**Biaxial strain in the (0001) plane and the minimum direct gap of TiSiC2 (P6_3mc)**

The aim was to find the biaxial strain in the (0001) plane at which the minimum direct gap of TiSiC2 (P6_3mc) reached 1.213 eV, within 0.007 eV. Each run was a PBEsol calculation in Quantum ESPRESSO. Runs were possible only at -1.5, 0, +1.5 and +3 %.

The search began at +3 %, which gave 1.282 eV.

Because the first run had already used an extreme setting and its value was too high, the search could only move in one direction. The next run used +1.5 %, which gave 1.216 eV.

The result matched the target of 1.213 eV within the tolerance, and no further runs were made.